Calculations with PBE in CP2K 2026.2 are used to find the strain along [0001] under uniaxial stress that brings the band gap of Na2SrSnO4 (P-6m2) to 0.229 eV within 0.007 eV. Only the following settings can be evaluated: -1.6, -0.8, 0, +0.8 and +1.6 %.

At 0 %, the initial run gives 0.214 eV.

The value is too low, and one run alone does not indicate the direction of change. A second run at +0.8 % gives 0.247 eV. No setting is found. The target of 0.229 eV falls between the results of 0 % and +0.8 %, which are adjacent settings, and neither is within the tolerance. The result for 0 %, 0.214 eV, is the closer of the two. Linear interpolation gives about +0.36 % as the setting that would meet the target.